Calculations with r2SCAN in VASP are used to determine the biaxial strain in the (001) plane at which AlPO4 (I-4) has a volume per atom of 14.90 Å³, within 0.03 Å³. Calculations are available only at -2.25, -1.5, -0.75 and 0 %, so the question can be answered only for these settings.

For the first run, at 0 %, the value obtained is 15.44 Å³. As the result is too high and stretching a crystal usually gives it more volume, the search moves to -1.5 %. That run gives 15.09 Å³. A straight line through the last two runs reaches the target at about -2.31 %. The nearest available setting is -2.25 %, which gives 14.91 Å³. This lies within the tolerance, and the search ends.